We search for the strain along [0001] under uniaxial stress at which the mean nearest-neighbour distance of Al4C3 (R-3m) equals 1.9924 Å within 0.0009 Å, using PET-OMat-S in UPET 0.3.1. Runs can only be done at 0, +0.75, +1.5 and +2.25 %. Nothing in between is available.

At +1.5 %, the first calculation yields 1.9864 Å. So far the result is too low. It is known that stretching a crystal usually moves its atoms apart. This points to +2.25 % as the next setting, and it gives 1.9921 Å. This meets the tolerance, which ends the search after two runs.